### Search over the biaxial strain in the (001) plane for a desired minimum direct gap of ZrHfO4 (Pmmn)

We want to find the biaxial strain in the (001) plane at which ZrHfO4 (Pmmn) has a minimum direct gap of 4.49 eV, allowing a tolerance of 0.01 eV. The calculations use revTPSS in VASP. The geometries were taken from an earlier relaxation with PBEsol. We were able to run the calculations at -3, -2, -1 and 0 %, and at no other settings.

The first run, at 0 %, gives 4.35 eV.

With the first run at the extreme setting and its value too low, there is no room to move outward. The search proceeds with -2 % and obtains 4.49 eV. The search is therefore complete after two runs.